### Finding the biaxial strain in the (10-10) plane that gives ScAl2InO6 (R3) the density we want

We want to find the biaxial strain in the (10-10) plane at which ScAl2InO6 (R3) has a density of 5.080 g/cm³, give or take 0.010 g/cm³. To get there, we run PBEsol in VASP. Keep in mind that the choices are -2, -1, 0, +1 and +2 %. We can't do a run at any other setting.

We start at 0 % and get 5.148 g/cm³.

So far the result is too high. The physics helps here: stretching a crystal usually lowers its density. Following that, we pick +1 %, which comes out at 5.082 g/cm³. So we're within the tolerance, and that ends the search.